## Finding the pressure that gives MgO (rock salt) a target mean nearest-neighbour distance

We look for the pressure that brings the mean nearest-neighbour distance of MgO (rock salt) to 2.095 Å, with a tolerance of 0.004 Å. Each run uses PBE in Quantum ESPRESSO 7.5. Only the settings 0, 5, 10 and 20 GPa are available for runs.

The first run, at 0 GPa, gives 2.125 Å.

The current value is too high. From physics we know that pressure usually brings the atoms closer together, so 5 GPa is the sensible next choice. It yields 2.103 Å.

The value moved toward the target but did not reach it. You continue to 10 GPa and get 2.084 Å.

The target of 2.095 Å lies between the results for 5 GPa and 10 GPa, which are neighbours among the available settings. Neither result falls within the tolerance, so the search ends without a match. The closest is 5 GPa with 2.103 Å, and linear interpolation puts the target at about 7.1 GPa.